Out of 8 films that contain silver, we want the one with an ionisation energy of 6.5 eV, within 0.1 eV. Candidates are calculated in turn with LDA, using CP2K 2026.2.

We already have the mean nearest-neighbour distance for all candidates from earlier calculations. Here they are.

```json
[
  {"candidate": "AlAgSe2(110)", "crystal structure": "I-42d", "film": "10.4 Å", "mean nearest-neighbour distance (Å)": 2.402},
  {"candidate": "Cu6Ag2SO3(0001)", "crystal structure": "–", "film": "12 Å, S at the surface", "mean nearest-neighbour distance (Å)": 1.909},
  {"candidate": "Cu3AgO2(0001)", "crystal structure": "–", "film": "12 Å, O at the surface", "mean nearest-neighbour distance (Å)": 1.868},
  {"candidate": "InAgSe2(110)", "crystal structure": "I-42d", "film": "8.6 Å", "mean nearest-neighbour distance (Å)": 2.542},
  {"candidate": "Ag2O(111)", "crystal structure": "Pn-3m", "film": "8.1 Å", "mean nearest-neighbour distance (Å)": 2.032},
  {"candidate": "GaAgSe2(110)", "crystal structure": "I-42d", "film": "8.4 Å", "mean nearest-neighbour distance (Å)": 2.411},
  {"candidate": "Cu6Ag2SeO3(0001)", "crystal structure": "–", "film": "12 Å, Se at the surface", "mean nearest-neighbour distance (Å)": 1.921},
  {"candidate": "AgBr(11-20)", "crystal structure": "wurtzite", "film": "8.7 Å", "mean nearest-neighbour distance (Å)": 2.579}
]
```

In earlier results for films that contain silver, the ionisation energy was mostly higher where the mean nearest-neighbour distance was larger. This tells us which candidate to try next.

1. For Cu6Ag2SeO3(0001), the first candidate, the ionisation energy is 5.1 eV.
2. That is too low, so the next pick has a larger mean nearest-neighbour distance: AgBr(11-20), at 2.579 Å. It gives 6.5 eV.

This is the crystal we were after, found after two runs.